### On the thickness of a film with (111) faces required for a chosen density of states near the Fermi level in Zr (fcc)

For Zr (fcc), we seek the thickness of a film with (111) faces that yields a density of states near the Fermi level of 1.59 states/eV per atom to within 0.03 states/eV per atom, by means of PBE calculations in PySCF. Structural relaxation was carried out beforehand at the PBEsol level. Runs are available exclusively at 5.1, 7.7, 10.3 and 12.9 Å, and no intermediate settings were examined.

At 5.1 Å, the first run returns 1.91 states/eV per atom. The starting setting lay at the end of the available range and produced a value that was too high. Only settings on one side are thus admissible, and 7.7 Å, tested next, gives 1.69 states/eV per atom. Moving further in the same direction, to 10.3 Å, is required, as the last step did not go far enough. The result is 1.58 states/eV per atom. Agreement with 1.59 states/eV per atom is thus achieved within the tolerance, concluding the search after three runs.